Target: a density of 13.65 g/cm³ ± 0.01 g/cm³ for Ni2PdPt (C2/m). Runs with PBEsol in VASP vary the strain along [100] under uniaxial stress until the target is met. Runs are possible only at -2, -1, 0, +1 and +2 %.

At 0 %, the first result is 13.54 g/cm³.

With the value too low, the search turns to -2 %, because stretching a crystal usually lowers its density. The run gives 13.65 g/cm³. The value falls within the tolerance. No further run is needed.